Using MACE-MPA-0 in MACE 0.3.16, I calculate the mean nearest-neighbour distance of 10 crystals of space group I-4 one at a time until one reaches 1.91 Å within 0.04 Å. For every candidate, the mean atomic mass is known in advance and given below.

```
candidate   mean atomic mass (u)
La8SnPb5                  161.86
ZnGa2S4                    47.58
AgMo2BiO8                  53.06
ZnCuAgSnS4                 60.47
ScTaSi2O8                  34.17
BaSrZrHfO6                 59.07
YTaSi2O8                   37.83
LaTaSi2O8                  42.00
CaCu2SnSe4                 75.22
MgZnSi2Sb4                 79.11
```

I choose the next candidate using a trend seen earlier for crystals of space group I-4: where the mean atomic mass is higher, the mean nearest-neighbour distance is mostly larger as well.

For MgZnSi2Sb4, the first candidate, the mean nearest-neighbour distance comes out as 2.65 Å. Too high, so I move to a lower mean atomic mass and pick ScTaSi2O8 (34.17 u). The result is 1.74 Å. From the last two results, a linear estimate puts the target at a mean atomic mass of about 42.57 u. Among the remaining crystals, LaTaSi2O8 is closest with 42.00 u. It gives 1.76 Å. Since this falls short, the next candidate should have a higher mean atomic mass. I choose AgMo2BiO8, at 53.06 u, and get 1.93 Å. The search ends with AgMo2BiO8, which gives 1.93 Å. I needed four runs.